Which of 12 crystals of space group Immm has a Debye temperature of 464.5 K, within 20.0 K? We calculate the Debye temperature for one candidate at a time with rigid-ion Morse in LAMMPS. The mean atomic mass of every candidate is known in advance. It is listed below.

```
candidate	mean atomic mass (u)
Ti2SiGeO8	27
TiSi2GeO8	25
SrCa2O3	36
Mg2NiO3	26
BaSr4O5	57
Zr2GeSnO8	42
TiSiSn2O8	37
SiGe2SnO8	35
SiSn3O8	43
Mg4ZnO5	24
Ti2GeSnO8	35
SrZn2O3	44
```

Earlier results for crystals of space group Immm link the two properties: a higher mean atomic mass usually means a lower Debye temperature. We use this to choose.

First comes BaSr4O5, with a result of 340.7 K.

Since the value is too low, the next candidate has a lower mean atomic mass. That is SrZn2O3, with 44 u. Its result is 453.2 K.

The search succeeds with SrZn2O3, at 453.2 K, after two runs.